The task is to pick, from 11 crystals of space group P4/mmm, the one whose transverse speed of sound is 2.193 km/s within 0.090 km/s. We work through the candidates one by one, using PBEsol in GPAW 26.7.0.

Here is the volume per atom for each candidate, as found in earlier calculations.

<table>
<tr><th>candidate</th><th>volume per atom (Å³)</th></tr>
<tr><td>HfNbCN</td><td>11.246</td></tr>
<tr><td>MgPbS2</td><td>22.159</td></tr>
<tr><td>TiNbRu2</td><td>14.746</td></tr>
<tr><td>WMoSi2Ge2</td><td>14.113</td></tr>
<tr><td>Cu2RuMo</td><td>12.968</td></tr>
<tr><td>Li6BiAs</td><td>16.408</td></tr>
<tr><td>Ta2PtW</td><td>16.455</td></tr>
<tr><td>CdPtS2</td><td>17.276</td></tr>
<tr><td>CaSnTe2</td><td>31.328</td></tr>
<tr><td>CsBi</td><td>37.994</td></tr>
<tr><td>TiVB2</td><td>10.407</td></tr>
</table>

For crystals of space group P4/mmm, earlier results suggest that a larger volume per atom usually goes with a lower transverse speed of sound. This helps us decide which candidate to try.

1. The first candidate is WMoSi2Ge2, and its transverse speed of sound comes out as 4.250 km/s.
2. To bring the value down toward the target, we try CaSnTe2, with a larger volume per atom of 31.328 Å³. The result is 2.091 km/s.
3. The result is below the target. Following the rule of thumb, we move to a smaller volume per atom and choose CdPtS2 (17.276 Å³), which gives 2.106 km/s.

This lies within the tolerance, so the search ends with this crystal.